We determine the biaxial strain in the (11-20) plane at which Al2AsP (R3m) has a band gap of 1.09 eV. The tolerance is 0.01 eV. Calculations use PBEsol as implemented in GPAW. Calculations are available only at 0, +0.75, +1.5 and +2.25 %.

The first run, at 0 %, gives 1.25 eV. A value that is too high results from the first, extreme setting. Only the settings on one side stay in play. +1.5 % follows and gives 1.14 eV. Fitting a straight line to the last two points gives roughly +2.18 %. The nearest setting we can use is +2.25 %. It returns 1.09 eV. The target is met at +2.25 %, with 1.09 eV. The search used three runs in total.